The question here is at which biaxial strain in the (010) plane the minimum direct gap of Mg2SiGeN4 (P2_1) reaches 3.73 eV, within 0.02 eV. Calculations with PBEsol in VASP 6.6.1 answer it. Since the calculations can only be done at -1, -0.5, 0, +0.5 and +1 %, the question really comes down to which of these settings gets closest.

The first run, at 0 %, gives 3.57 eV. Since the result falls short and one run says nothing about the direction, the next step is simply a test at +0.5 %. That gives 3.49 eV. A linear estimate from the last two runs suggests -1.00 %. I ran the nearest available setting, -1 %, and got 3.73 eV. Since this is within the tolerance, the search is finished, with three runs in total.

So you can follow the steps, I have put all the runs in a table in the order they were made.

| strain (%) | minimum direct gap (eV) |
|---|---|
| 0 | 3.57 |
| 0.5 | 3.49 |
| -1 | 3.73 |